## Finding the thickness of a film with (11-20) faces that gives MgZnTe2 (P3m1) the minimum direct gap I want

Which thickness of a film with (11-20) faces brings the minimum direct gap of MgZnTe2 (P3m1) to 3.156 eV, within 0.030 eV, can be answered with HSE06@PBE calculations in GPAW, and that is what was done here. These calculations start from structures that had already been relaxed with PBEsol. Keep in mind that the available settings are limited to 4.4, 6.6, 8.8 and 11 Å.

At 11 Å, the first result is 2.911 eV.

The first run used the setting at the very end of the range, and its result was too low, so the search continued with the settings on the only side left, beginning with 8.8 Å. It gave 3.068 eV.

The direction was right, but the step was too small. Going further, to 6.6 Å, yields 3.155 eV.

That falls within the tolerance, so no further runs are needed.

All of the runs mentioned so far are collected below, in the order in which they were made.

| thickness (Å) | minimum direct gap (eV) |
|---|---|
| 11 | 2.911 |
| 8.8 | 3.068 |
| 6.6 | 3.155 |